Matching a desired minimum optical phonon frequency among crystals of space group Imm2 that contain arsenic

The task is to pick out, among 13 crystals of space group Imm2 that contain arsenic, one with a minimum optical phonon frequency of 66 cm⁻¹, within 4 cm⁻¹. Each candidate is calculated in turn with PET-OMat-S+D3(BJ) in UPET. For every candidate, the bulk modulus is known from previous calculations, as the following table shows.

```json
[
  {"candidate": "Al4GaAs5", "bulk modulus (GPa)": 71.9},
  {"candidate": "AlGa2As2P", "bulk modulus (GPa)": 73.4},
  {"candidate": "AlGa4In2As7", "bulk modulus (GPa)": 62.9},
  {"candidate": "B3AsP2", "bulk modulus (GPa)": 149.5},
  {"candidate": "Ga3In2AsP4", "bulk modulus (GPa)": 70.4},
  {"candidate": "Al2InSbAs2", "bulk modulus (GPa)": 59.6},
  {"candidate": "Al5AsP4", "bulk modulus (GPa)": 84.7},
  {"candidate": "AlB2AsP2", "bulk modulus (GPa)": 118.1},
  {"candidate": "In3AsP2", "bulk modulus (GPa)": 60.6},
  {"candidate": "Al2InAsP2", "bulk modulus (GPa)": 74.8},
  {"candidate": "Al2In5As6P", "bulk modulus (GPa)": 60.0},
  {"candidate": "Al3AsP2", "bulk modulus (GPa)": 83.2},
  {"candidate": "Al3Ga2As3P2", "bulk modulus (GPa)": 76.0}
]
```

Past results for crystals of space group Imm2 that contain arsenic suggest that a higher bulk modulus mostly comes with a higher minimum optical phonon frequency. The search leans on that tendency when picking candidates.

First in line is AlGa2As2P, with a calculated minimum optical phonon frequency of 72 cm⁻¹.

The value lies above the target. A lower bulk modulus is needed, and Ga3In2AsP4, with 70.4 GPa, gives 54 cm⁻¹.

That is too low, so the next candidate should have a higher bulk modulus: Al4GaAs5, with 71.9 GPa. It gives 66 cm⁻¹.

This result is close enough to the target of 66 cm⁻¹, which makes this crystal the one sought.